Finding the right biaxial strain in the (001) plane for a target volume per atom of NiO (rock salt)

We want to find the biaxial strain in the (001) plane at which NiO (rock salt) has a volume per atom of 9.10 Å³, to within 0.01 Å³. The calculations use rigid-ion Morse in LAMMPS. Only the settings -0.8, 0, +0.8 and +1.6 % can actually be computed here.

The first run, at +1.6 %, gives 9.39 Å³.

So far the result is too high. We know that stretching a crystal usually gives it more volume. That points us to 0 %, and this run gives 9.19 Å³.

A linear estimate from the last two points puts the target near -0.72 %, so we run at -0.8 %, the closest setting, and get 9.10 Å³.

This is within the tolerance, and no further runs are needed.